For ReCl6 (R-3), we look for the pressure that gives a mean nearest-neighbour distance of 2.286 Å, to within 0.001 Å. Each run is a rev-vdW-DF2 calculation in VASP. The choice is restricted to 0, 2, 4 and 6 GPa, since these are the only settings at which a run can be made.

Starting at 0 GPa, we find 2.294 Å. So far the value is too high. Physics gives a clear hint here: pressure usually brings the atoms closer together. Following that hint, we move to 4 GPa and obtain 2.279 Å.

By a straight-line estimate from the two latest runs, we need about 2.1 GPa. The closest setting is 2 GPa, which gives 2.286 Å. This is within the tolerance, and the search ends here after three runs.